Which strain along [11-20] under uniaxial stress gives Cd (hcp) a Fermi velocity of 11.954 ×10⁵ m/s? The tolerance is 0.020 ×10⁵ m/s. Runs with LDA in Elk 10.4.9 settle this. Before these calculations, all structures were relaxed with PBEsol. Only the settings 0, +0.75, +1.5 and +2.25 % are available for runs.

A first calculation at 0 % yields 11.660 ×10⁵ m/s.

The opening run used the extreme setting at one end. Its value lay below the target. The remaining candidates all lie on one side of it. Of these, +0.75 % comes next. It yields 11.814 ×10⁵ m/s.

A straight line through the last two runs reaches the target at about +1.43 %. The nearest available setting is +1.5 %. It gives 11.948 ×10⁵ m/s.

The result matches the target of 11.954 ×10⁵ m/s within the tolerance. The search stops after three runs.